Finding a target minimum direct gap among crystals of three elements

Our goal is a minimum direct gap of 1.504 eV, within 0.100 eV, among 9 crystals of three elements. We run RPBE+D3 in GPAW on one candidate at a time. Structure relaxation was done beforehand, using PBEsol.

The following table gives the known mean atomic mass for each candidate.

```
candidate,mean atomic mass (u)
Rb3I2Br (P4/mmm),98
Si2SnO6 (C222),30
In2AsP (Pm),84
SiGeO4 (P2_1),27
InAlSb2 (P3m1),96
CdZnS2 (R3m),60
Ag2IBr (R3m),106
IClO (R-3),59
SnCO4 (P2_1),32
```

Within crystals of three elements, earlier results link the two properties. Crystals with a higher mean atomic mass mostly have a smaller minimum direct gap, and we pick the next candidate with this in mind.

The first candidate is In2AsP, and its minimum direct gap comes out as 0.244 eV. That is too low, so we move to a crystal with a lower mean atomic mass: IClO, at 59 u. It gives 1.476 eV. With this result, the crystal we were after has been found.